The aim is to find, among 14 crystals that contain niobium, a crystal whose maximum zone-centre phonon frequency without LO shift is 648 cm⁻¹ within 20 cm⁻¹. Each candidate is calculated in turn with MACE-MPA-0+D3(BJ) in MACE. Each candidate's mean nearest-neighbour distance is known from earlier calculations and appears in the following table.

| candidate | structure | mean nearest-neighbour distance (Å) |
|---|---|---|
| Hf2TiNbO8 | I-42m | 1.988 |
| LuNbO4 | P-4m2 | 2.109 |
| NbCu3Te2S2 | Cmm2 | 2.396 |
| ScNbO4 | P-4m2 | 2.032 |
| SrLaNbZnO6 | F-43m | 2.158 |
| TiNbI8 | C2 | 2.686 |
| Sr2ScNbO6 | Fm-3m | 2.182 |
| Lu3NbO7 | Pnma | 2.075 |
| NbAg3Se4 | P-43m | 2.545 |
| KNbSe3 | R3m | 2.668 |
| NbBiO4 | P2/c | 2.010 |
| K2NaNb3S9 | P3m1 | 2.482 |
| Nb2ZnCdO7 | C2 | 1.924 |
| Rb2TaNbO6 | Pm | 2.115 |

Within crystals that contain niobium, mean nearest-neighbour distance and maximum zone-centre phonon frequency without LO shift mostly move in opposite directions in earlier results, with a larger mean nearest-neighbour distance giving a lower maximum zone-centre phonon frequency without LO shift. This guides which candidate comes next.

1. Calculated first, Hf2TiNbO8 gives a maximum zone-centre phonon frequency without LO shift of 682 cm⁻¹.
2. Since the value is too high, ScNbO4 follows, with its larger mean nearest-neighbour distance of 2.032 Å. The result is 632 cm⁻¹.

This crystal meets the target within the tolerance, which ends the search.